Finding a crystal with a set volume per atom among crystals that contain sulfur

To find a volume per atom of 19.4 Å³, within 0.5 Å³, among 13 crystals that contain sulfur, we calculate the volume per atom of single candidates in turn, with SevenNet-l3i5 in SevenNet.

The following table gives the mean atomic mass of all candidates, known before the search begins.

```
candidate	mean atomic mass (u)
AgGaS2 (I-42d)	60.43
Ga2CuAgTe2S2 (C2)	78.77
Y4S3O3 (P2/m)	49.98
ZnCd3Te2SeS (Pm)	96.11
ZnCu2GeSe2S2 (Fmm2)	60.90
La2Te2S (P-3m1)	113.02
AlW3MoS8 (R3m)	71.61
LaSO (Cmce)	62.32
SrCuBiS3 (Cmcm)	76.05
Li2TaNbS6 (R3)	48.01
CdZnS2 (R3m)	60.48
CaCuS2 (P4/mmm)	41.94
ZnAlPS (R3m)	38.85
```

Among crystals that contain sulfur, a higher mean atomic mass has mostly gone together with a larger volume per atom in earlier results, and this guides our choice. We begin with Ga2CuAgTe2S2, for which the calculation gives 25.0 Å³. Since we are above the target, we choose a crystal with a lower mean atomic mass. CdZnS2, at 60.48 u, gives 23.1 Å³. This is too high, so we turn to a crystal with a lower mean atomic mass: Li2TaNbS6, whose mean atomic mass is 48.01 u. It gives 19.4 Å³. That is close enough to the target of 19.4 Å³, so this crystal is our answer.